# Picking, from crystals of four elements, a crystal with a chosen band gap

Problem: which of 15 crystals of four elements has a band gap of 4.91 eV, within 0.10 eV? The band gap is calculated for one candidate at a time with r2SCAN+rVV10 in VASP. Structural relaxation was not part of these runs: it had been done before with r2SCAN.

Already available for each candidate is its mean atomic mass, as listed here.

```
candidate   structure  mean atomic mass (u)
Cu2ZnSnS4         I-4                 54.93
ZrHfGeO6         P3m1                 48.70
Si3Ge5SnPb         P1                 77.33
Ba2TaFeO6      P4/mmm                 60.74
FeNiPdPt         P2/m                104.01
AlGaBiP          P3m1                 84.16
SrHfAl2O6      P4/mmm                 41.61
Sr2LaNbO6      P4/mmm                 50.30
TiSi2GeO8        P3m1                 25.39
Y2Al3InN6        C2/m                 38.13
MgZnSeS          P3m1                 50.18
HfTiVN3         P-3m1                 53.22
CaNbVO6            Cm                 31.10
CoNiMoSi6        Imm2                 42.45
La2SnPbO6      P4/mmm                 69.97
```

Among crystals of four elements, earlier results show that the band gap is mostly smaller where the mean atomic mass is higher. This rule guides the search.

We begin with SrHfAl2O6 and obtain 2.55 eV.

To bring the value up, the next candidate has a lower mean atomic mass: TiSi2GeO8 (25.39 u). It returns 4.87 eV.

Since this crystal meets the target, the search is complete after two runs.